At which pressure does the density of KMg4As2P (P4/mmm) come to 2.75 g/cm³, within 0.01 g/cm³? This is answered by HSE06 calculations carried out in VASP. Results can be obtained at 0, 1, 2, 3 and 4 GPa and at no intermediate or additional settings.

The calculation at 0 GPa yields 2.66 g/cm³.

It is known that pressure raises the density. With the current value too low, 2 GPa was therefore chosen next, and 2.82 g/cm³ was obtained.

From a straight line through the last two results, the target is expected at about 1.1 GPa. The run at 1 GPa, the nearest possible, gives 2.75 g/cm³.

This is within the tolerance, and the search ends.